## Finding a crystal with a given volume per atom among crystals of space group P3m1

The task is to find, among 12 crystals of space group P3m1, a crystal whose volume per atom is 27.765 Å³ within 0.800 Å³. We use PET-OMAD-S in UPET 0.3.1 and calculate one candidate after the other. We already know the mean atomic mass of all candidates. They are listed below.

```
candidate   mean atomic mass (u)
GaBPN                         31
ZnCd2TeSe2                    96
Al4Ga2Sb5N                    73
Si4GeC                        33
TiTa4WC6                      86
In2B2Sb3P                     81
Pb4TeSe2S                    143
Al4In2Sb5N                    80
Si5Ge6Pb                      65
AlSbP2                        53
Mg3Te2Se                      68
TaNb5CN5                      61
```

To choose the next candidate, we use a trend seen in earlier results for crystals of space group P3m1: those with a higher mean atomic mass mostly have a larger volume per atom.

1. First we calculate Si5Ge6Pb and obtain 22.681 Å³.
2. The value is too low, so we choose In2B2Sb3P, which has a higher mean atomic mass of 81 u. The calculation gives 23.066 Å³.
3. The result is below the target. We therefore pick a crystal with a higher mean atomic mass, TiTa4WC6 (86 u), and get 10.661 Å³.
4. With TiTa4WC6, the result moved the wrong way. The rule of thumb does not always hold, so other things besides the mean atomic mass matter. The search continues. We need a higher result, which points to a higher mean atomic mass. Pb4TeSe2S, with 143 u, gives 35.998 Å³.
5. The value is too high, so we choose ZnCd2TeSe2, which has a lower mean atomic mass of 96 u. The calculation gives 28.068 Å³.

The calculation for ZnCd2TeSe2 gives 28.068 Å³, which meets the target. We needed five runs.